Searching crystals of space group Pm for a target Debye temperature

Which of 14 crystals of space group Pm has a Debye temperature of 298.8 K, within 20.0 K? The Debye temperature is calculated with MACE-MPA-0 in MACE for one candidate at a time.

For each candidate, the mean nearest-neighbour distance is known from earlier calculations and is given below.

```json
[
  {"candidate": "GaIn5As4P2", "mean nearest-neighbour distance (Å)": 2.581},
  {"candidate": "CoPd3Si4", "mean nearest-neighbour distance (Å)": 2.368},
  {"candidate": "Ga6As4PN", "mean nearest-neighbour distance (Å)": 2.297},
  {"candidate": "FeCoNi2B4", "mean nearest-neighbour distance (Å)": 1.951},
  {"candidate": "NiPd3Pt2Si3", "mean nearest-neighbour distance (Å)": 2.399},
  {"candidate": "Cd4Te2SeS", "mean nearest-neighbour distance (Å)": 2.684},
  {"candidate": "HfTa3Si4", "mean nearest-neighbour distance (Å)": 2.509},
  {"candidate": "HfCoNi2Si4", "mean nearest-neighbour distance (Å)": 2.339},
  {"candidate": "MnFe3B4", "mean nearest-neighbour distance (Å)": 1.948},
  {"candidate": "Zn2Cd2Se3S", "mean nearest-neighbour distance (Å)": 2.485},
  {"candidate": "Nb3WC2N2", "mean nearest-neighbour distance (Å)": 2.182},
  {"candidate": "Si2GeSnO8", "mean nearest-neighbour distance (Å)": 1.854},
  {"candidate": "Ni6Pd2Si7Ge", "mean nearest-neighbour distance (Å)": 2.325},
  {"candidate": "Co2Pt2Si3Ge", "mean nearest-neighbour distance (Å)": 2.369}
]
```

Within crystals of space group Pm, earlier results link a larger mean nearest-neighbour distance to a smaller value of Debye temperature in most cases. The candidates are chosen accordingly. For HfCoNi2Si4, the first candidate, the calculation gives 387.6 K. Because the result is too high, Zn2Cd2Se3S is calculated next. Its mean nearest-neighbour distance of 2.485 Å is larger, and it yields 218.8 K. A straight line through the previous two results reaches the target at a mean nearest-neighbour distance of about 2.416 Å. Calculating NiPd3Pt2Si3, the closest remaining candidate at 2.399 Å, gives 293.7 K. The crystal therefore meets the requirement, and no further candidate is examined.